# Finding the biaxial strain in the (11-20) plane that gives GaAlN2 (P3m1) a target minimum direct gap

Using CP2K at the PBE+D3 level, we searched for the biaxial strain in the (11-20) plane giving GaAlN2 (P3m1) a minimum direct gap of 2.37 eV, within 0.02 eV. Calculations can only be run at the following settings: -1, 0, +1 and +2 %.

We started at 0 %, which gives 2.76 eV. The value is above the target. With only one point the direction is unclear, so a second run at -1 % was made, giving 2.84 eV. Wrong direction: the other side, at +1 %, yields 2.57 eV. A straight line through the last two runs reaches the target at about +2.5 %. The nearest available setting is +2 %, which gives 2.38 eV. This is close enough to 2.37 eV, and the search ends after four runs.